Using FLEUR with LDA (VWN), I looked for the pressure at which the minimum direct gap of AlBN2 (P-6m2) came to 2.01 eV, allowing a deviation of 0.02 eV. Before these runs, the structures had already been relaxed with rVV10. The calculations could only be run at 0, 2, 4 and 6 GPa.

My first run was at 0 GPa. It gave 2.35 eV. The result from the first run, made at an end setting, was too high. Because no setting existed past that end, the search could only continue in one direction, and 2 GPa gave 2.21 eV. A straight line through the last two runs reached the target at about 4.9 GPa. The nearest available setting was 4 GPa, which gave 2.10 eV. Drawing a straight line through the last two results put the target at roughly 5.6 GPa, so I ran the closest available setting, 6 GPa. It gave 2.01 eV. That matched the target of 2.01 eV within the tolerance, so I stopped.